**A search among crystals that contain indium for a given effective electron mass**

To identify which of 15 crystals that contain indium has an effective electron mass of 0.366 mₑ, within 0.020 mₑ, candidates are calculated singly with PBEsol in VASP.

Earlier calculations give the following values of minimum direct gap for the candidates.

```
candidate          minimum direct gap (eV)
Sc4InN5 (I4/m)                        1.44
In2BrN (R3m)                          0.54
Sc5InN6 (Cm)                          1.79
AlGa3In4N8 (P-4)                      0.58
LuAl2InO6 (Cm)                        3.19
Sc2Al3InN6 (P31m)                     2.95
LaScIn2O6 (R32)                       2.92
KZnInH6 (P-6m2)                       1.64
LiInSe2 (Pna2_1)                      1.65
Sc4InN5 (R-3m)                        1.33
ScAlIn2As4 (P3m1)                     0.52
La2In2N3F3 (Pm)                       1.41
Sc3Ga3In2N8 (Pm)                      1.32
Y6ScInN8 (C2/m)                       0.67
Al5In2As7 (I-4m2)                     1.05
```

Earlier results for crystals that contain indium show that a larger minimum direct gap mostly comes with a larger effective electron mass. This trend guides the choice of candidates.

For Sc3Ga3In2N8, the first candidate, the effective electron mass comes out as 0.216 mₑ. Since the value falls short of the target, a crystal with a larger minimum direct gap is chosen next. This is Sc5InN6, at 1.79 eV, which gives 0.517 mₑ. A linear estimate based on the last two results points to a minimum direct gap of about 1.55 eV, and KZnInH6, the nearest remaining candidate at 1.64 eV, yields 0.462 mₑ. This is above the target, so the next candidate has a smaller minimum direct gap: Sc4InN5 (R-3m), with a minimum direct gap of 1.33 eV. It gives 0.360 mₑ. This crystal therefore meets the criterion, and the search stops after four runs.